Selecting from films that contain tellurium by electron affinity

The question was which of 12 films that contain tellurium came to an electron affinity of 3.05 eV, within 0.04 eV. Candidates were calculated one after the other with HSE06@PBE in GPAW 26.7.0. The crystal structures had been relaxed with PBE before these calculations.

Known from previous calculations, the band gap of the candidates was as follows.

| candidate | crystal structure | film | band gap (eV) |
|---|---|---|---|
| KNaTe(001) | Pnma | 9.4 Å | 2.470 |
| NaBiTe2(11-20) | R-3m | 4.5 Å | 2.168 |
| Ge2Sn2Te3Se(010) | Cm | 4.3 Å | 1.219 |
| ZnTe(11-20) | wurtzite | 8.7 Å | 2.793 |
| GeSnTeSe(11-20) | R3m | 4.2 Å | 1.527 |
| ZnBeTeS(11-20) | R3m | 5.9 Å | 2.214 |
| Pb3TeSeS(010) | Imm2 | 9.5 Å | 1.205 |
| Ge2SnTe2Se(11-20) | P3m1 | 8.4 Å | 1.081 |
| ZnCdTe2(11-20) | P3m1 | 4.5 Å | 3.118 |
| Rb2TeCl6(111) | Fm-3m | 12.2 Å | 3.516 |
| Cd3TeSeS(010) | Imm2 | 8.9 Å | 1.821 |
| TeO3(100) | Pnma | 13.2 Å | 1.669 |

The next candidate was chosen using earlier results for films that contain tellurium, in which a larger band gap mostly came with a smaller electron affinity.

First candidate: Ge2SnTe2Se(11-20). Its electron affinity came out as 3.93 eV. Above target, so the search went to GeSnTeSe(11-20), whose band gap of 1.527 eV is larger. Result: 3.66 eV. A straight line through the last two results put the target at a band gap of about 2.535 eV. Of those left, KNaTe(001) came nearest (2.470 eV) and gave 1.52 eV. Fitting a straight line to the last two results pointed to a band gap of about 1.796 eV. Next was Cd3TeSeS(010), with 1.821 eV, the nearest available. Result: 4.10 eV. Linear estimate from the last two results: target at a band gap of about 2.085 eV. Closest remaining candidate was NaBiTe2(11-20) (2.168 eV). Result: 3.06 eV. The value fell within the tolerance, so the search ended with this crystal.